### In search of the right share of Ga replaced by Al: the Poisson's ratio of GaSb (zinc blende)

Calculations with PBE+D3, performed in SIESTA, are used to locate the share of Ga replaced by Al at which GaSb (zinc blende) has a Poisson's ratio of 0.2533, within 0.0004. Within this study, a crystal can be computed at 25, 50, 75 and 100 % only.

An initial run is made at 75 %, and it gives 0.2571. Too high, then, though one run cannot tell which way to adjust. A second run at 50 % produces 0.2531. That is close enough to the target of 0.2533, so the search stops after two runs.